# Setting the surface energy of GaAs (zinc blende) by adjusting the thickness of a film with (110) faces

Which thickness of a film with (110) faces brings the surface energy of GaAs (zinc blende) to 0.552 J/m², give or take 0.004 J/m²? The calculations below, done with PBE in VASP, settle it. Settings other than 4.1, 8.2, 12.2 and 16.3 Å could not be run, so only those values are covered.

At 4.1 Å, the first calculation comes out at 0.438 J/m². With the first run at the end of the range already too low, the search could only move one way. Running 8.2 Å gave 0.554 J/m². At 8.2 Å, with 0.554 J/m², the target of 0.552 J/m² is met. In total it took two runs.